## Tuning the minimum direct gap of SnSeS (Cm) through the biaxial strain in the (001) plane

This search aims to find the biaxial strain in the (001) plane at which SnSeS (Cm) attains a minimum direct gap of 1.041 eV, to within 0.005 eV, using r2SCAN+rVV10 calculations in VASP. The crystal structures used here had been relaxed beforehand with a different method, r2SCAN+D3(BJ). Only the settings -2, -1, 0, +1 and +2 % were available for the calculations, and any answer must be drawn from them.

Starting at 0 %, the calculation returns 1.074 eV. Since the value is too high and one point gives no direction, we try +2 % next, which yields 1.107 eV. A straight line through the last two runs reaches the target at about −2.0 %. The nearest available setting is −2 %, which gives 1.025 eV. Following a linear estimate of about −1.2 % from the last two runs, we take the closest available setting, −1 %, which gives 1.052 eV. Between −2 % and −1 %, two neighbouring settings, the result crosses 1.041 eV, but neither value is close enough to count. The best available is −1 %, which gives 1.052 eV. Interpolating linearly between the two suggests that the target would be met at about −1.4 %.